Among 12 crystals of space group P-4m2, one with a c-axis lattice thermal conductivity at 300 K of 13.8 W/(m K) (tolerance 2.0 W/(m K)) is sought. Candidates are calculated one by one using PET-OMAD-S+D3(BJ) in UPET. For guidance, the mean atomic mass of each candidate is known and tabulated here.

| candidate | mean atomic mass (u) |
|---|---|
| Al5GaP6 | 32.54 |
| GaAlSb2 | 85.06 |
| Be2TeSe | 56.15 |
| Al5GaAs6 | 54.51 |
| MgCdTe2 | 97.98 |
| B2SbAs | 54.58 |
| Ga2SbP | 73.05 |
| AlInP2 | 50.94 |
| InAlSb2 | 96.33 |
| Al5GaSb6 | 77.93 |
| Al2SbP | 51.67 |
| AlInAs2 | 72.91 |

For crystals of space group P-4m2, earlier results link a higher mean atomic mass to a mostly lower c-axis lattice thermal conductivity at 300 K. The next candidate is chosen on that basis.

First candidate: Al5GaP6. Calculated c-axis lattice thermal conductivity at 300 K: 33.0 W/(m K). The result is too high. AlInP2, with a higher mean atomic mass (50.94 u), follows and gives 24.1 W/(m K). A straight line through the two latest points meets the target near a mean atomic mass of 72.23 u, so AlInAs2 (72.91 u) is chosen. Result: 13.6 W/(m K). This is the crystal that was looked for, and the search ends.